## Search among crystals of space group P2_1 for a given minimum direct gap

Target for this search: a minimum direct gap of 2.30 eV, within 0.20 eV, among 13 crystals of space group P2_1. The candidates are calculated one by one with r2SCAN in VASP. The mean atomic mass of each candidate, known beforehand, is given in the table below.

| candidate | mean atomic mass (u) |
|---|---|
| SiGeN2O | 28.9 |
| CrWO6 | 41.5 |
| ZnCd3Se4 | 89.8 |
| SiGe4Sn | 72.9 |
| ZrSiO4 | 30.6 |
| AlPO4 | 20.3 |
| AlGaInN3 | 42.3 |
| ZrGeO4 | 38.0 |
| HfTiO4 | 48.4 |
| Ge2PN3 | 36.4 |
| Pt2PN3 | 77.2 |
| KAgGeS3 | 52.6 |
| SiO2 | 20.0 |

Among crystals of space group P2_1, a higher mean atomic mass has in earlier results mostly gone with a smaller minimum direct gap, and the selection is made accordingly.

1. For ZrSiO4, the first candidate, the calculation gave 2.92 eV.
2. The result exceeds the target. The next candidate is therefore ZrGeO4, whose mean atomic mass is higher at 38.0 u. Its result was 3.94 eV.
3. Against expectation, ZrGeO4 gave a result further from the target. The mean atomic mass does not account for everything, and the search goes on. As the value is too high, the search moved to a higher mean atomic mass, choosing KAgGeS3 (52.6 u). The calculation gave 2.41 eV.

This identifies the crystal in question, and no further candidates were examined.